# Screening crystals that contain barium for a chosen formation energy

I looked among 12 crystals that contain barium for a formation energy of -1.39 eV/atom, within 0.10 eV/atom. The formation energy was calculated for one candidate after another, with r2SCAN in VASP 6.6.1.

The following table shows, for every candidate, the mean nearest-neighbour distance known from earlier calculations.

```
candidate     structure  mean nearest-neighbour distance (Å)
Ba4TiSn3S12        I4mm                               2.5570
Ba6Na2PN          P-3m1                               3.1225
BaSrZr2O6          Amm2                               2.2433
BaHg2AsP           P4mm                               2.8032
BaGa3Au2          P-3m1                               2.7808
BaHfSO2          P4/mmm                               2.3658
BaSr2Zr2SnO9       Cmmm                               2.2297
BaTa2Bi2O9       I4/mmm                               2.1172
Ba2NbSnO6         Fm-3m                               2.2143
Ba3SrCu4O8           Cm                               2.0614
BaCaTi2O6          Amm2                               2.0394
Ba2CuAg3O4         C2/m                               2.0966
```

For crystals that contain barium, earlier results indicate that a larger mean nearest-neighbour distance mostly goes with a higher formation energy, and I chose the candidates with this in mind. The first candidate is Ba6Na2PN, and its formation energy comes out as -0.47 eV/atom. The result lies above the target, so the next candidate was BaHg2AsP, with a smaller mean nearest-neighbour distance of 2.8032 Å. Its result is -0.36 eV/atom. The rule of thumb failed for BaHg2AsP, whose result moved away from the target. The mean nearest-neighbour distance is not the only factor, so I went on with the search. Since the result is too high, the next candidate has a smaller mean nearest-neighbour distance. I chose BaHfSO2 (2.3658 Å), which gives -3.05 eV/atom. A straight line through the last two results puts the target at a mean nearest-neighbour distance of about 2.6357 Å. Of the remaining candidates, Ba4TiSn3S12 comes closest (2.5570 Å), and it gives -1.37 eV/atom. This is the crystal sought, with a value that matches -1.39 eV/atom within the tolerance.